The density of ZnGeAs2 (I-42d) should come to 5.150 g/cm³, within 0.007 g/cm³. Runs with PBE+D3(BJ) in SIESTA search for the biaxial strain in the (110) plane that gives it. The only available settings are -1.5, -1, -0.5 and 0 %.

First run at 0 %: 5.131 g/cm³. The value so far is too low. Since stretching a crystal usually lowers its density, the next run uses -0.5 %, which gives 5.167 g/cm³. Between the neighbouring settings -0.5 % and 0 % the result crosses the target 5.150 g/cm³, yet both miss the tolerance. -0.5 % is the closest, at 5.167 g/cm³, and a straight line between the two results meets the target at roughly -0.26 %.